Using the pressure to bring the density of Al3In2As3P2 (R3m) to a wanted value

For Al3In2As3P2 (R3m), we look for the pressure at which the density comes to 4.28 g/cm³, allowing a deviation of 0.02 g/cm³. Each run uses PBEsol in the unnamed plane-wave code. Calculations are available only at the following settings: 0, 2, 4 and 8 GPa.

The first run, at 0 GPa, gives 4.16 g/cm³. Physics tells us that pressure raises the density. With the current value too low, the search moves to 4 GPa, which gives 4.38 g/cm³. Drawing a straight line through the last two points gives an estimate of about 2.2 GPa. We run the nearest setting, 2 GPa, and get 4.27 g/cm³. This is within the tolerance, so the search ends.